# Screening of crystals of two elements for a chosen density

Target: a density of 5.868 g/cm³, within 0.400 g/cm³. Candidates: 10 crystals of two elements. Each is calculated in turn with PBEsol in VASP.

The candidates and their known mean atomic masses are as follows.

```
candidate  structure  mean atomic mass (u)
GaCu3           Pmmm                 65.09
InS        rock salt                 73.44
NbIr            Pmma                142.56
Co3Ag2          R-3m                 78.51
PdSb2           Pa-3                116.65
AgRe4         I4/mmm                170.54
Ni3Ru           Pmmn                 69.29
Pd2Ge           Pnma                 95.16
NiO           Cmc2_1                 37.35
LaIr3           R-3m                178.89
```

Earlier results for crystals of two elements show a trend. Those with a higher mean atomic mass mostly have a higher density. This guides the choice of candidates.

1. The search starts with NbIr. The calculated density is 15.139 g/cm³.
2. The last result is too high. A crystal with a lower mean atomic mass is next. This is NiO, with a mean atomic mass of 37.35 u. It gives 5.866 g/cm³.

Its value meets the target of 5.868 g/cm³ within the tolerance. The search stops with this crystal.